We search for the pressure at which the lattice parameter c of BaSrSeO (P4/mmm) reaches 6.285 Å within 0.010 Å, computing each run with SevenNet-l3i5 in SevenNet. Runs are possible only at 0, 2, 4 and 6 GPa, and the search therefore stays within this set.

At 2 GPa, the first calculation yields 6.193 Å.

So far the value is too low. We know that pressure usually shortens the lattice parameters. The next run therefore uses 0 GPa and returns 6.284 Å.

The result meets the target of 6.285 Å within the tolerance, so the search stops here.